Selection of a crystal with a chosen net spin moment per atom from crystals that contain nickel

Which of 16 crystals that contain nickel has a net spin moment per atom of 0.584 μB, within 0.040 μB? The net spin moment per atom is calculated with rev-vdW-DF2 in VASP, one candidate at a time.

Earlier calculations provide the following mean nearest-neighbour distance for the candidates.

| candidate | structure | mean nearest-neighbour distance (Å) |
|---|---|---|
| MnNiSb2S6 | C2 | 2.365 |
| MnNiS2 | R3m | 2.200 |
| CoNiI4 | C2/m | 2.660 |
| CrNiO4 | Amm2 | 1.848 |
| V2NiO6 | C2/m | 1.730 |
| CrNiCl6 | R3 | 2.306 |
| MnNiTe2 | R3m | 2.559 |
| NiH12N6O4 | C2/m | 1.136 |
| CoNiN2Cl2 | Amm2 | 1.938 |
| FeNiCl4 | C2/m | 2.407 |
| CoNi | P4/mmm | 2.438 |
| MnNiSe2 | R3m | 2.363 |
| Ni3BrCl5 | Cm | 2.397 |
| NiPdW2O8 | Immm | 1.948 |
| NiBr3 | R-3 | 2.440 |
| NiSiP2Se6 | C2 | 2.313 |

In earlier results for crystals that contain nickel, the mean nearest-neighbour distance and the net spin moment per atom mostly rise together: a larger mean nearest-neighbour distance comes with a larger net spin moment per atom. The search uses this. The calculation for NiH12N6O4, the first candidate, yields 0.087 μB. To raise the value, a candidate with a larger mean nearest-neighbour distance is taken: V2NiO6, at 1.730 Å. The result is 0.222 μB. The value lies below the target. Next comes MnNiS2, which has a larger mean nearest-neighbour distance, namely 2.200 Å, and gives 0.582 μB. The search is complete. This crystal is the one that was looked for.